To find the biaxial strain in the (0001) plane that gives ScAl2GaO6 (R3) an in-plane stress of 5.0 GPa (within 1.0 GPa), we ran a series of PBEsol calculations in VASP. For this question, the choice is limited to -2, -1, +1 and +2 %, since those are the only settings at which runs are possible.

Starting at +2 %, we obtain 9.2 GPa. At this point the result is too high. It is known that more stretching needs more tensile stress. Following that, the next run uses +1 %, and the value there is 4.8 GPa. That result is close enough to the target, and the search ends.